### Crystals that contain yttrium with a chosen effective hole mass

Question: which of 14 crystals that contain yttrium has an effective hole mass of 0.382 mₑ, within 0.040 mₑ? The effective hole mass is calculated with PBE in the unnamed plane-wave code, one candidate at a time.

We start from known values. Earlier calculations give the following band gap for the candidates:

```
candidate           band gap (eV)
Y2ScGaN4 (R-3m)               0.6
YAlGaN3 (Cc)                  2.5
YSc4InN6 (C2)                 0.8
YIn2N3 (Cmcm)                 0.5
YSc5In2N8 (R3m)               0.7
Y2ScInN4 (R-3m)               0.9
Y3ScAl2N6 (C2)                0.7
LaY3Al4O12 (Im-3m)            3.0
LaYAl2O6 (P-3m1)              3.4
YAlGaN3 (Cm)                  2.4
YSc4AlN6 (C2)                 0.3
Y2ScAlN4 (R-3m)               0.3
Y2ScAl3N6 (C2/m)              0.8
LuYO3 (R-3c)                  3.1
```

In crystals that contain yttrium, the effective hole mass is mostly larger where the band gap is larger. Earlier results show this, and we use it to choose. First candidate: YSc5In2N8, giving 0.442 mₑ. The last result is too high. So a crystal with a smaller band gap is next: YIn2N3, with 0.5 eV. It gives 0.671 mₑ. The result for YIn2N3 moved away from the target. This goes against the rule of thumb. So the band gap is not all that counts. The search goes on. Since the result is too high, the next candidate has a smaller band gap. This is YSc4AlN6, with 0.3 eV. Its result: 0.388 mₑ. The tolerance is met, so this is the crystal we wanted.